Calculations with PBE in VASP, carried out for one candidate at a time, are used to find which of 11 crystals of space group P-6 that contain palladium has a formation energy of -0.649 eV/atom within 0.010 eV/atom. Earlier calculations give the volume per atom of each candidate, as listed in the following table.

```
candidate,volume per atom (Å³)
Mn3Ni6Pd5As7,14.07
Pd4SiGe,14.91
Pd6SiGeSn,15.90
Ni2Pd2SiGe,13.28
Y3Al3NiPd2,19.54
Hf3Ga3FePd2,16.67
Pd6SiGe2,15.18
Ni3Pd3Si2Ge,13.12
Pd3Ru3Si2Ge,14.52
Pd3Pt3Si2Ge,15.01
Co3Pd3Si2Ge,13.08
```

For crystals of space group P-6 that contain palladium, previous results show a lower formation energy in most cases where the volume per atom is larger. This relation directs the search.

1. For the first candidate, Y3Al3NiPd2, the calculation gives -0.775 eV/atom.
2. Since the result is too low, Hf3Ga3FePd2 is chosen next for its smaller volume per atom (16.67 Å³). Its calculation yields -0.655 eV/atom.

The result matches the target of -0.649 eV/atom within the tolerance, so this is the crystal that was looked for.